# Finding the pressure that gives NbWO4 (Cmmm) a target lattice parameter b

The aim of this search is to find the pressure at which the lattice parameter b of NbWO4 (Cmmm) reaches 7.0028 Å, within 0.0020 Å. The question is answered with PBEsol calculations in CP2K. For this question, the available settings are 0, 2, 4 and 6 GPa. Runs at any setting in between cannot be made.

The initial run is made at 0 GPa and gives 7.0360 Å. Pressure usually shortens the lattice parameters, as is known from physics. With the current value too high, this fixes the side on which the next setting lies, and 2 GPa was therefore run. Its result was 7.0195 Å.

A linear estimate from the last two points puts the target at roughly 4.0 GPa. The next run is therefore made at 4 GPa, the nearest available setting, and gives 7.0035 Å. The value now agrees with the target of 7.0028 Å within the tolerance, and the search is complete after three runs.